Our candidates are 12 crystals of space group I-42m. The goal is a band gap of 1.884 eV, within 0.100 eV. Each calculation uses PBE in VASP 6.6.1 and covers one crystal.

We already know the formation energy of each candidate from earlier calculations:

| candidate | formation energy (eV/atom) |
|---|---|
| Li2TiCu2S4 | -0.9212 |
| CoCu2SnS4 | -0.3152 |
| BaZrAl2Se6 | -0.9580 |
| V2CrO6 | -1.9151 |
| LiLaSn2O6 | -2.0637 |
| Zr3HfO8 | -3.4451 |
| BaZr2PbO6 | -2.8889 |
| Rb3NbSe4 | -1.0611 |
| Rb3VSe4 | -0.9751 |
| NiPb3P4 | 0.0916 |
| Rb3NbTe4 | -0.7294 |
| Sc2GaInCd2C4 | 0.6732 |

Earlier results for crystals of space group I-42m show that those with a higher formation energy mostly have a smaller band gap. We use this to guide the choice. We start with CoCu2SnS4. The result is 0.000 eV. The result is too low. We move to a lower formation energy and take V2CrO6 (-1.9151 eV/atom). It gives 0.000 eV. That is too low. So next we pick a crystal with a lower formation energy: Zr3HfO8, at -3.4451 eV/atom. It gives 4.135 eV. From the last two results, a straight line points to a formation energy of roughly -2.6122 eV/atom. We take BaZr2PbO6, with -2.8889 eV/atom, as the closest. It gives 3.292 eV. The linear estimate from the last two results is a formation energy of about -1.9599 eV/atom. LiLaSn2O6, at -2.0637 eV/atom, is the nearest one left. Its result is 1.902 eV. This is the crystal we were looking for.